# Finding the pressure that gives V2O5 (Pmmn) a chosen volume per atom

At which pressure does the volume per atom of V2O5 (Pmmn) equal 12.709 Å³, within 0.020 Å³? Calculations with PBE+D3(BJ) in VASP settle it. Only 0, 0.5, 1 and 2 GPa can be used. Other settings are not available for runs.

The search starts at 1 GPa. The result is 12.579 Å³. So far the result is too low. Since pressure lowers the volume per atom, the search moves to 0.5 GPa. That run gives 12.704 Å³. The target is met. The search ends here, after two runs.